The question is which of 10 crystals of space group P3m1 that contain arsenic has a band gap of 0.7 eV, within 0.1 eV. I calculate the band gap with PBEsol in Elk, one candidate at a time. The crystal structures were relaxed beforehand with r2SCAN.

I start from the mean atomic mass, which is available for all candidates:

```
candidate,mean atomic mass (u)
SrMg2AsP,48.43
Al6SbAs5,54.86
CaMg2AsP,38.92
InAgAsCl,83.27
BaMg2AsP,58.37
InBAsN,53.64
Ga2InSbAs2,87.64
Ga2BSbAs2,70.31
AlBAsN,31.68
GaInAs2,83.60
```

Earlier results for crystals of space group P3m1 that contain arsenic show that those with a higher mean atomic mass mostly have a smaller band gap. This relation guides the choice among the candidates.

The first calculation, for BaMg2AsP, gives a band gap of 1.0 eV. Above the target, so next comes Ga2BSbAs2, whose mean atomic mass is higher at 70.31 u. It gives 0.7 eV. This is the crystal I was looking for, so the search ends here.